# Screening crystals that contain carbon for a target mean nearest-neighbour distance

The question is which of 9 crystals that contain carbon has a mean nearest-neighbour distance of 2.11 Å, within 0.01 Å. I calculate the mean nearest-neighbour distance with r2SCAN in the unnamed plane-wave code, one candidate at a time.

The table below lists the mean atomic mass of each candidate, which is already known.

```
candidate     structure  mean atomic mass (u)
TaNb2C3           P-3m1                 67.13
Ti2Fe4SnC        P4/mmm                 56.23
CrMoC2           P4/mmm                 42.99
Ti4CN3             Pmmm                 30.69
TaNbC             P-3m1                 95.29
Si6GeSn2PbC6         Pm                 47.36
SnAs2H5CI3         Amm2                 55.53
Hf3TiC2N2          P4mm                 79.42
Cu2AgC3S3N3          Cm                 34.10
```

Earlier results for crystals that contain carbon show that those with a higher mean atomic mass mostly have a larger mean nearest-neighbour distance, and I use that to guide the choice.

I start with Ti2Fe4SnC, which gives 2.44 Å. Since the result lies above the target, I pick Ti4CN3, whose mean atomic mass is lower at 30.69 u. It gives 2.12 Å. It falls within the tolerance, so this crystal is the one, found after two runs.